## Which thickness of a film with (11-20) faces gives K4ZnP2 (R-3m) the right mean nearest-neighbour distance

Here we're looking for the thickness of a film with (11-20) faces that gives K4ZnP2 (R-3m) a mean nearest-neighbour distance of 2.7810 Å, within 0.0030 Å. The calculations are done with r2SCAN in the unnamed code. Keep in mind that the choices are 5.6, 8.4, 11.2 and 13.9 Å. We can't do a run at any other setting.

We start at 8.4 Å and get 2.7616 Å.
That's too low, and from one run we can't tell which way to go, so we try 11.2 Å. It gives 2.7657 Å.
Right direction, not enough. Next we try 13.9 Å, further along, and get 2.7795 Å.
That lands inside the tolerance around the target of 2.7810 Å, so we stop.